Finding the pressure that gives Al4C3 (R-3m) the wanted heat capacity at 300 K

The question is simple to state: what pressure gives Al4C3 (R-3m) a heat capacity at 300 K of 15.40 J/(K·mol of atoms), to within 0.07 J/(K·mol of atoms)? Calculations with PET-OMAD-S in UPET provide the answer. I can only run the calculation at the following settings: 0, 5, 10, 15 and 20 GPa.

A run at 0 GPa comes first, and it yields 16.91 J/(K·mol of atoms). My first run used a setting at the end of the range, and its value came out too high. Only settings on one side remain, so I try 10 GPa next, which gives 16.10 J/(K·mol of atoms). A straight line through the last two runs reaches the target at about 18.6 GPa. The nearest setting available is 20 GPa, which gives 15.43 J/(K·mol of atoms). That meets the tolerance, and the search is complete.